## Finding the pressure that sets the lattice parameter a of Ge2C3 (R-3m)

We look for the pressure at which Ge2C3 (R-3m) has a lattice parameter a of 2.8247 Å. A deviation of up to 0.0010 Å is accepted. Each run is a GFN1-xTB calculation with tblite. Runs are only possible at 0, 1.5, 3 and 4.5 GPa.

We start at 0 GPa. The result is 2.8404 Å. The last result is too high. The relevant physics is that pressure usually shortens the lattice parameters. 3 GPa lies on the side this suggests. Its result is 2.8250 Å. This matches 2.8247 Å within the tolerance. No further runs are needed.